The aim of this part of the work was to locate the share of Cl replaced by I for which the band gap of CsPbBrCl2 (P4/mmm) equals 1.206 eV within a tolerance of 0.020 eV. The calculations were carried out with PBE+D3 in CP2K. Since runs are possible only at 0, 25, 50, 75 and 100 %, the answer is restricted to these values.

We began at 0 %, where the calculation yields 1.673 eV. With the first run at the edge of the range giving too high a value, the search could continue in one direction only, and the run at 25 % then gave 1.588 eV.

The direction of the last step was correct, but its size was insufficient. A run further along, at 75 %, gives 1.302 eV. The straight line defined by the last two results crosses the target at approximately 92 %, so the next run was made at 100 %, the nearest available setting. It yields 1.197 eV. This is close enough to the target of 1.206 eV to fall within the tolerance, which ended the search.